My target is a band gap of 3.365 eV for NaC (I4_1/acd), with a tolerance of 0.004 eV. I vary the thickness of a film with (110) faces and calculate each setting with PBE in GPAW. I can only run calculations at the following settings: 4.8, 7.2, 9.6 and 12 Å.

At 9.6 Å I get 3.354 eV. The value is below the target, and with a single point I cannot tell which way to move. I tried 4.8 Å next and got 3.693 eV.

Between 4.8 Å and 9.6 Å the value must pass the target, so I calculated at 7.2 Å next and got 3.365 eV. This result lies within the tolerance, and I ended the search at this point.